Effect of thickness of a film with (110) faces on the density of states near the Fermi level of AlPd (CsCl type), with a target value in view

The aim is to find the thickness of a film with (110) faces at which AlPd (CsCl type) has a density of states near the Fermi level of 0.369 states/eV per atom, to within 0.006 states/eV per atom. I use RPBE in VASP. I can run calculations only at the following settings: 4.4, 6.5, 8.7 and 10.9 Å.

The first run, at 8.7 Å, gives 0.411 states/eV per atom. This is too high. A single run does not tell me the direction, so I add a run at 4.4 Å and get 0.496 states/eV per atom. The value moved away from the target, so I go the other way, to 10.9 Å. It gives 0.368 states/eV per atom. This result lies within the tolerance of the target, and I stop after three runs.